# Selection of a crystal with a given elastic constant C12 from a set of crystals of space group R3

Among 11 crystals of space group R3, the one with an elastic constant C12 of 155 GPa, within 5 GPa, is sought. The elastic constant C12 is calculated for one candidate at a time with PET-MAD-S 1.6 in UPET 0.3.1.

The mean nearest-neighbour distance of each candidate, known from earlier calculations, is listed in the following table.

| candidate | mean nearest-neighbour distance (Å) |
|---|---|
| Ag3SCl | 2.544 |
| Mg2VBO6 | 1.644 |
| Ag3SBr | 2.584 |
| W2MoN3 | 1.974 |
| Ag3SI | 2.642 |
| Si3Ge3N8 | 1.760 |
| K6TaNbSe8 | 2.747 |
| Li3SI | 2.516 |
| AlGa5As6 | 2.455 |
| Cd2SiGeO6 | 1.894 |
| Zr3Ge3N8 | 1.887 |

Candidates were chosen with reference to earlier results for crystals of space group R3, which show that a larger mean nearest-neighbour distance mostly goes with a lower elastic constant C12. The calculation for Ag3SI, chosen as the first candidate, gives 34 GPa. As the value falls short of the target, a candidate with a smaller mean nearest-neighbour distance is chosen, namely Si3Ge3N8 (1.760 Å), which yields 152 GPa. This crystal is thus the one sought, and no further candidates were calculated. In total, two runs were made.